Tuning the mean nearest-neighbour distance of Y2Sc2InN5 (C2/m) by thickness of a film with (100) faces

At which thickness of a film with (100) faces does the mean nearest-neighbour distance of Y2Sc2InN5 (C2/m) come to 2.213 Å, within 0.006 Å? Calculations with PET-OMat-S in UPET answer this. Runs are available only at the following settings: 4.8, 9.6, 14.4 and 19.2 Å.

The first run, at 19.2 Å, gives 2.238 Å. A first run at the edge of the range gave too high a value. There is nothing further out to try, so the search moves inward to 9.6 Å, which yields 2.172 Å. The results at 9.6 Å and 19.2 Å bracket the target. A run at 14.4 Å, in between, gives 2.217 Å. The result lies within the tolerance, and the search is finished.